At which strain along [010] under uniaxial stress does the mean nearest-neighbour distance of MoP2 (C2/m) reach 2.3742 Å, within 0.0005 Å? Calculations with PBEsol in VASP should answer this. Keep in mind that runs are restricted to -2, -1, 0, +1 and +2 %.

At +1 %, the result is 2.3826 Å. So far the result is too high. We know that stretching a crystal usually moves its atoms apart. That points to −1 %, which gives 2.3780 Å. A linear estimate from the last two points puts the target near −2.7 %. We run the closest available setting, −2 %, and get 2.3741 Å. This meets the target, and we stop.